Which of 8 crystals that contain barium had a mean nearest-neighbour distance of 3.148 Å, within 0.020 Å? To find out, we calculated the mean nearest-neighbour distance of one candidate at a time, using AM05 in VASP. To guide the search, we used the mean atomic mass, which was already known for all candidates. The table below gives it.

```
candidate  structure  mean atomic mass (u)
Ba2TaBiO6        R-3                 76.06
BaC2          I4/mmm                 53.78
Ba2ZrNbO6     P4/mmm                 55.48
BaSe3        P-42_1m                 93.56
Ba2ZrTiO6      Fm-3m                 50.97
BaS3         P-42_1m                 58.38
BaTe3        P-42_1m                130.03
Ba2TaBiO6       Pmm2                 76.06
```

Among crystals that contain barium, a higher mean atomic mass had mostly gone together with a larger mean nearest-neighbour distance in earlier results. This pattern helped us decide which candidate to try.

The first candidate was Ba2TaBiO6 (Pmm2), and its mean nearest-neighbour distance came out as 2.130 Å. The result was below the target. We therefore picked BaTe3, with a higher mean atomic mass of 130.03 u, and got 3.144 Å. This crystal met the target of 3.148 Å within the tolerance, so we stopped.